**How the pressure changes the lattice parameter c of ZrTeH2O6 (R-3)**

Our task concerns ZrTeH2O6 (R-3). We look for the pressure at which its lattice parameter c is 14.47 Å, within 0.02 Å. The calculations use r2SCAN and run in VASP. Only the following settings can be chosen for a run: 0, 4, 8 and 16 GPa.

The first run is at 0 GPa. It gives 14.66 Å. The current value is too high. Here the physics helps, since pressure usually shortens the lattice parameters. The next setting is therefore 4 GPa. It gives 14.56 Å. The last two runs define a straight line. That line hits the target near 7.6 GPa. We run at 8 GPa, the nearest setting, and obtain 14.46 Å. We have hit the target within the tolerance. The search is over.